At which pressure does the band gap of CaS (rock salt) reach 3.564 eV, within 0.010 eV? Calculations with HSE06 in PySCF 2.15.1 are used to find out. The geometries come from an earlier relaxation with r2SCAN. For this, the options are 0, 1.5, 3 and 6 GPa, with nothing outside that list.

Run one is at 0 GPa and comes out at 3.612 eV. Run one used an extreme setting, and its value was too high. That leaves settings on one side only, and 1.5 GPa comes next, giving 3.560 eV. Close enough to 3.564 eV, so no further runs are needed. To hit 3.564 eV exactly, interpolation between the runs suggests about 1.38 GPa.